**Finding a crystal with a chosen elastic constant C12 among crystals of space group P-43m**

Here we search 11 crystals of space group P-43m for an elastic constant C12 of 121.03 GPa within 5.00 GPa. We run PBEsol calculations in VASP 6.6.1, one candidate after the other. From earlier calculations we already know the mean nearest-neighbour distance of every candidate. These values are collected in the following table.

```json
[
  {"candidate": "Ge3C5", "mean nearest-neighbour distance (Å)": 1.767},
  {"candidate": "InB3N4", "mean nearest-neighbour distance (Å)": 1.705},
  {"candidate": "Cs4TiSe4", "mean nearest-neighbour distance (Å)": 2.922},
  {"candidate": "Mg4HfN4", "mean nearest-neighbour distance (Å)": 2.104},
  {"candidate": "Mg3Ag2S4", "mean nearest-neighbour distance (Å)": 2.514},
  {"candidate": "Be4Te3O", "mean nearest-neighbour distance (Å)": 2.027},
  {"candidate": "CdHg3Te4", "mean nearest-neighbour distance (Å)": 2.818},
  {"candidate": "Na2Cd3Se4", "mean nearest-neighbour distance (Å)": 2.706},
  {"candidate": "Rb4TiSe4", "mean nearest-neighbour distance (Å)": 2.846},
  {"candidate": "K4TiSe4", "mean nearest-neighbour distance (Å)": 2.782},
  {"candidate": "Na3CaYSe4", "mean nearest-neighbour distance (Å)": 2.792}
]
```

Among crystals of space group P-43m, a larger mean nearest-neighbour distance has mostly gone with a lower elastic constant C12 in earlier results. This tells us where to look first.

Our first calculation is for Na2Cd3Se4, with a result of 28.65 GPa. That is too low, so we turn to a crystal with a smaller mean nearest-neighbour distance: Be4Te3O, with 2.027 Å. It gives 57.59 GPa. To bring the result up, we pick a crystal with a smaller mean nearest-neighbour distance, namely InB3N4 at 1.705 Å. The calculation gives 188.04 GPa. Fitting a straight line through the last two points, we aim for a mean nearest-neighbour distance of about 1.870 Å. That leads us to Ge3C5 (1.767 Å), which gives 129.27 GPa. After four runs, the search ends without a match. The results so far, together with the rule that guided the search, place the wanted crystal at a mean nearest-neighbour distance between 1.767 Å and 2.027 Å, but none of the untried candidates falls in that range. The closest result was that of Ge3C5, at 129.27 GPa.